Screening crystals that contain mercury for a target band gap

We search 12 crystals that contain mercury for a band gap of 1.368 eV, allowing 0.100 eV. The candidates are calculated one after another with HSE06@PBE, using GPAW. These calculations use structures that had already been relaxed with PBE.

Below, each candidate is listed with its mean atomic mass, which is known beforehand.

<table>
<tr><th>candidate</th><th>mean atomic mass (u)</th></tr>
<tr><td>Al2In2CdHgO8 (Pm)</td><td>51.76</td></tr>
<tr><td>GaHgSe2 (I-42m)</td><td>107.06</td></tr>
<tr><td>ZnHgPb6Se8 (P2/m)</td><td>133.81</td></tr>
<tr><td>MgHgF4 (Cmmm)</td><td>50.15</td></tr>
<tr><td>Mg3CdHg2Te6 (Pm)</td><td>112.68</td></tr>
<tr><td>Mg5HgO6 (P2/m)</td><td>34.84</td></tr>
<tr><td>Cd2HgS3 (Imm2)</td><td>86.93</td></tr>
<tr><td>Sr2HgSn (I4/mmm)</td><td>123.64</td></tr>
<tr><td>Hg2B2O5 (P-1)</td><td>55.87</td></tr>
<tr><td>Zn7HgS8 (P3m1)</td><td>57.17</td></tr>
<tr><td>Mg2HgS3 (P6_3mc)</td><td>57.56</td></tr>
<tr><td>Be3HgS4 (P3m1)</td><td>44.48</td></tr>
</table>

For crystals that contain mercury, earlier results show that mean atomic mass and band gap mostly move in opposite directions: a higher mean atomic mass usually means a smaller band gap. The choice follows from this.

The search starts with Hg2B2O5, which gives 4.150 eV. Since the value is too high, we choose ZnHgPb6Se8, whose mean atomic mass is higher, at 133.81 u. Its result is 1.241 eV. A linear estimate based on the last two results points to a mean atomic mass of about 130.41 u. We take Sr2HgSn, whose mean atomic mass of 123.64 u is closest among those left, and get 0.507 eV. Contrary to expectation, the result for Sr2HgSn lies further from the target. The mean atomic mass is only a rough guide, and we continue. Since the value is too low, we choose GaHgSe2, whose mean atomic mass is lower, at 107.06 u. Its result is 0.575 eV. The result is below the target. We therefore turn to a crystal with a lower mean atomic mass, namely Cd2HgS3 (86.93 u), and obtain 1.342 eV. The search is therefore complete after five runs, and this crystal is the answer.